Here's a search through 10 crystals that contain boron for an effective hole mass of 0.786 mₑ (tolerance 0.080 mₑ). Each effective hole mass is a PBEsol calculation in GPAW, done one candidate at a time. Before these calculations, the structures had been relaxed with PBE, which is another method.

Earlier calculations give the following band gap for the candidates:

| candidate | structure | band gap (eV) |
|---|---|---|
| ScB3O6 | C2 | 4.191 |
| Al2BAs2P | Imm2 | 0.516 |
| B4SbP3 | P-43m | 0.804 |
| InB2P3 | R3 | 0.424 |
| Al4GaInB2P8 | Pm | 0.609 |
| AgBS2 | I-42d | 1.913 |
| CaPtB2O6 | R-3 | 2.155 |
| AlGaBP3 | C222_1 | 1.113 |
| LaB3O6 | C2 | 4.775 |
| GaBP2 | R3m | 0.388 |

The earlier results for crystals that contain boron point to a trend: a larger band gap mostly goes along with a larger effective hole mass. That's what guides the choice here.

The first candidate is Al4GaInB2P8, and its effective hole mass comes out at 0.286 mₑ.

That's too low, so next is a crystal with a larger band gap: AlGaBP3, at 1.113 eV. It gives 0.310 mₑ.

Since the result is below the target, I picked a crystal with a larger band gap, AgBS2 with 1.913 eV, and got 0.804 mₑ.

It's within the tolerance, so this is the one. Total: three runs.